I want the density of Hf3N2O3 (Cmcm) to come to 9.304 g/cm³, within 0.020 g/cm³, and I search for the pressure that achieves this with PET-OMat-S calculations in UPET. Runs are available at 0, 2, 4, 6 and 8 GPa and at no other setting.

The first calculation is at 8 GPa. It gives 9.385 g/cm³. The current result is too high. I use the fact that pressure raises the density to choose the side, and run 4 GPa. The result is 9.208 g/cm³. The linear estimate from the last two runs is about 6.2 GPa. I use 6 GPa, the nearest available setting, which gives 9.298 g/cm³. Close enough: the search finishes here, after three runs in total.